# The maximum gap near the Fermi level of point defects in crystals that contain silicon and the search for a prescribed value

A maximum gap near the Fermi level of 2.91 eV, within 0.10 eV, is to be found among 12 point defects in crystals that contain silicon. Calculations with PBE in GPAW 26.7.0 are carried out for one candidate at a time.

The table below lists the change in volume per atom of the candidates, as obtained in earlier calculations.

```
candidate,crystal structure,defect,change in volume (%)
SiPbC2,R3m,"Bi-doped, −1% biaxial strain in the (0001) plane, cell of 28 atoms",1.103
SiGeN2O,Cm,"Cl-doped, cell of 30 atoms",3.055
Si3N4,I-43d,16.7% Al,3.176
Si7GeSn2,Cm,3.57% B,-2.328
SiGeO4,Cmmm,"Fe-doped, cell of 24 atoms",1.614
Si2N2O,Cmc2_1,25% Bi,12.486
Si2Ge,P-3m1,"Ga-doped, cell of 24 atoms",0.243
Si3Sn,R3,"Al-doped, cell of 24 atoms",-1.569
Si5Ge3,Cm,"Al-doped, cell of 32 atoms",0.371
SiC,P6_3mc,4.17% Ga,0.963
Si7GeC8,P3m1,4.76% Ga,0.979
Si,diamond,"As-doped, cell of 32 atoms",0.025
```

Earlier results for point defects in crystals that contain silicon show that those with a larger change in volume per atom mostly have a larger maximum gap near the Fermi level. This is used to guide the choice of candidates.

For the first candidate, Ga-doped Si2Ge, the calculation gives 0.40 eV.

To raise the result, a crystal with a larger change in volume per atom is required, and Si2N2O with 25% Bi, with 12.486 %, is selected. It gives 2.92 eV.

This crystal meets the target of 2.91 eV within the tolerance and is thus the one that was sought. The search required two runs.